This search covers 11 crystals of space group R-3m and targets an effective hole mass of 0.762 mₑ within 0.010 mₑ. The effective hole mass is calculated for each candidate in turn, with PBEsol in FLEUR.

From earlier calculations, the candidates have the following values of band gap.

| candidate | band gap (eV) |
|---|---|
| CdGeN2 | 0.36 |
| Sc4InN5 | 0.39 |
| KLaTe2 | 1.54 |
| ZrGeO4 | 1.72 |
| YGaN2 | 1.44 |
| YInN2 | 1.65 |
| YAlN2 | 0.57 |
| ZrHfO4 | 3.42 |
| KLaS2 | 2.54 |
| Sc2InB2N5 | 0.44 |
| B6Bi | 0.76 |

In earlier results for crystals of space group R-3m, candidates with a larger band gap were mostly those with a larger effective hole mass. This informs which one we try next. Starting with B6Bi, we obtain an effective hole mass of 0.471 mₑ. The value is too low, and KLaS2, having a larger band gap of 2.54 eV, is therefore examined. It gives 0.765 mₑ. The search ends here, since this crystal is the one that matches 0.762 mₑ.